### Finding the strain along [1-100] under uniaxial stress that gives NbN (WC type) the wanted density

The question here is at which strain along [1-100] under uniaxial stress the density of NbN (WC type) reaches 8.20 g/cm³, within 0.01 g/cm³. I answer it with calculations using PBEsol in Quantum ESPRESSO. The calculations can be set up at 0, +1, +2 and +3 %, and at no other settings.

I start at +2 %, which gives 8.25 g/cm³. So far the result is too high. It is known that stretching a crystal usually lowers its density. That points to +3 % as the next setting, and it gives 8.20 g/cm³. With this result inside the tolerance, the search is complete after two runs.